Among 10 crystals that contain nitrogen, we looked for one with an elastic constant C33 of 237.3 GPa, within 10.0 GPa. The elastic constant C33 was calculated with MACE-MPA-0 in MACE, candidate by candidate.

We started from earlier results. The table gives the formation energy for each candidate.

```
candidate          formation energy (eV/atom)
Zr2W3N5 (R-3m)                          -0.67
ZrHfCrN3 (I4mm)                         -1.32
ZrTaN2 (P-6m2)                          -1.42
Sn3N4 (P6_3/m)                           0.24
Zr2HfTaN4 (P-6m2)                       -1.58
HfNb3N4 (P-6m2)                         -1.28
TiMo2N3 (P-6m2)                         -0.76
Al2B2AsPN2 (P3m1)                       -0.64
ScV4N5 (P4/mmm)                         -0.63
YSc2AlN4 (R3m)                          -1.62
```

The choice followed earlier results for crystals that contain nitrogen. In these, the elastic constant C33 was mostly lower where the formation energy was higher. We started with ZrHfCrN3. It gave 448.4 GPa. Too high. The next candidate needed a higher formation energy. ScV4N5 had -0.63 eV/atom and gave 230.3 GPa. That result lay within the tolerance. This was the crystal looked for, found after two runs.